# Finding the biaxial strain in the (001) plane that gives HfCl4 (P2/c) the wanted in-plane stress

To find at which biaxial strain in the (001) plane the in-plane stress of HfCl4 (P2/c) comes to 0.263 GPa, within 0.030 GPa, we ran calculations with PET-OMat-S+D3(BJ) in UPET. Runs are possible at -1.5, -0.75, +0.75 and +1.5 % and at no other setting.

Starting at -1.5 %, the calculation gives -0.316 GPa. With the result too low, the choice of the next setting follows from the fact that more stretching needs more tensile stress. Running +0.75 % gives 0.138 GPa.

Drawing a straight line through the last two results gives about +1.37 % for the target. The closest setting that can be run is +1.5 %. It gives 0.255 GPa. This is within the tolerance, so the search ends here after three runs.

A complete record of the runs, kept in the order in which they were made, is given below.

| strain (%) | in-plane stress (GPa) |
|---|---|
| -1.5 | -0.316 |
| 0.75 | 0.138 |
| 1.5 | 0.255 |